**Search among films that contain oxygen for a specified ionisation energy**

Among 10 films that contain oxygen, one is sought whose ionisation energy equals 9.1 eV to within 0.1 eV. Calculations with HISS in the unnamed code are made for a single candidate at a time. The crystal structures were relaxed beforehand with HSE06, a different method from the one used for the values here. The candidates and their band gap, as obtained in earlier calculations, are tabulated below.

| candidate | crystal structure | film | band gap (eV) |
|---|---|---|---|
| NiMoO4(110) | Cmcm | 9.4 Å | 3.89 |
| SrTa2O6(11-20) | P-31m | 10.6 Å | 6.68 |
| MgTiO3(11-20) | R3c | 10.1 Å | 5.33 |
| Zn2GaNO2(100) | Cmc2_1 | 14.4 Å | 3.59 |
| Ba3ZnN2O(110) | P4/mmm | 11.5 Å | 1.65 |
| TiZnO3(10-11) | R-3 | 12.5 Å | 5.43 |
| MoO2(110) | fluorite | 8.7 Å | 2.90 |
| MgNiO3(0001) | R-3 | 4.5 Å | 4.03 |
| Bi2SO2(001) | Pnnm | 7.6 Å | 2.76 |
| La2MgHfO6(11-20) | R-3 | 8.6 Å | 5.64 |

Previous results show a tendency, within films that contain oxygen, for a larger band gap to go with a higher ionisation energy. This informs the order in which candidates are examined.

The search starts with Zn2GaNO2(100), which gives 6.7 eV. This is too low, so a crystal with a larger band gap comes next: La2MgHfO6(11-20), whose band gap is 5.64 eV. It gives 7.2 eV. The value falls short of the target, so the next candidate should have a larger band gap. SrTa2O6(11-20), at 6.68 eV, gives 9.4 eV. The search ends without a match. Judging by the results so far and the rule used to guide the search, the sought crystal should have a band gap between 5.64 eV and 6.68 eV, yet none of the untried candidates falls within that range. The closest result was that of SrTa2O6(11-20), at 9.4 eV.